Goal: find, among 10 crystals that contain selenium, a crystal whose minimum direct gap is within 0.1 eV of 1.4 eV. The minimum direct gap of each candidate is calculated separately with PBEsol in FLEUR. The structures had been relaxed with r2SCAN before these calculations. The mean atomic mass of each candidate, known beforehand, is listed here.

| candidate | structure | mean atomic mass (u) |
|---|---|---|
| Pb2SeS | C2/m | 131 |
| Mg2SeS | P-4m2 | 40 |
| Pb4TeSe3 | Cmmm | 149 |
| MgCdSe2 | P-4m2 | 74 |
| GaCuSiSe4 | I-4 | 68 |
| Ge2Sn2Te3Se | Cm | 106 |
| Pb2SeS | Pmn2_1 | 131 |
| Ca2SeS | P-4m2 | 48 |
| Cd3SeS2 | Imm2 | 80 |
| Be2SeS | P-4m2 | 32 |

Within crystals that contain selenium, earlier results link a higher mean atomic mass to a smaller minimum direct gap in most cases. Candidates are chosen with this in mind.

1. We start with Be2SeS: 2.6 eV.
2. That is too high, so a crystal with a higher mean atomic mass comes next: Cd3SeS2, with a mean atomic mass of 80 u. It gives 0.7 eV.
3. From a straight line through the last two points, the target lies at a mean atomic mass of about 62 u, so GaCuSiSe4, the nearest remaining candidate at 68 u, is next and gives 1.4 eV.

This crystal meets the target of 1.4 eV, and the search stops here.